# Searching crystals that contain carbon for a wanted density

Among 13 crystals that contain carbon, which one reaches a density of 14.9 g/cm³, to within 0.4 g/cm³? Candidates are calculated one by one with rev-vdW-DF2 in CP2K. Each candidate's mean atomic mass is already available and appears in the table below.

| candidate | structure | mean atomic mass (u) |
|---|---|---|
| Ti2Ta2Nb2C3 | C2/m | 75 |
| Ta2Si4Ge3C3 | P3m1 | 61 |
| Ta2MoCN2 | Amm2 | 83 |
| Al2TeC | R3m | 48 |
| ZrNb2C3 | P-3m1 | 52 |
| HfWCN | P3m1 | 97 |
| V2AlC | P6_3/mmc | 35 |
| Zr3W3C5 | Cm | 80 |
| HfSiC2 | R3m | 58 |
| Si3GeC | R3m | 34 |
| Si2SnC3 | Imm2 | 35 |
| Si8GeC3 | Cm | 28 |
| Hf2V2WC5 | R-3m | 70 |

Among crystals that contain carbon, the mean atomic mass and the density have mostly risen together in earlier results: where the mean atomic mass is higher, the density is usually higher. The search uses this as a guide.

1. The calculation for Al2TeC, the first candidate, gives 4.1 g/cm³.
2. That is too low, so the next candidate should have a higher mean atomic mass: HfWCN, with 97 u. It gives 14.9 g/cm³.

This is the crystal that was looked for, so the search ends here.